Which of the 14 crystals of space group R-3 that contain oxygen reaches a mean nearest-neighbour distance of 2.006 Å, within 0.010 Å? To answer this, SevenNet-l3i5 calculations in SevenNet are run for one candidate at a time.

For every candidate, the known mean atomic mass is given in the following table.

```
candidate  mean atomic mass (u)
Li2TaNbO6                    38
La2HfPbO6                    76
Al2O3                        20
La2MgCrO6                    45
TiZnO3                       32
Sr2TaAlO6                    48
ZnIn2SiO6                    42
La2LuAlO6                    58
La2TiPbO6                    63
CoSnO3                       45
La2ZrPbO6                    67
Li8GeO6                      15
Li2TaSbO6                    41
AlFeBi2O6                    60
```

The choice draws on earlier results for crystals of space group R-3 that contain oxygen: those with a higher mean atomic mass mostly show a larger mean nearest-neighbour distance.

1. First in line is La2HfPbO6, whose mean nearest-neighbour distance is 2.202 Å.
2. This is too high, so a crystal with a lower mean atomic mass is next: La2MgCrO6, with 45 u. It gives 2.049 Å.
3. Linear estimation from the last two results suggests a mean atomic mass of about 36 u. With 38 u, Li2TaNbO6 is the nearest candidate left. It yields 2.009 Å.

Here the search stops, since this crystal meets the target within the tolerance.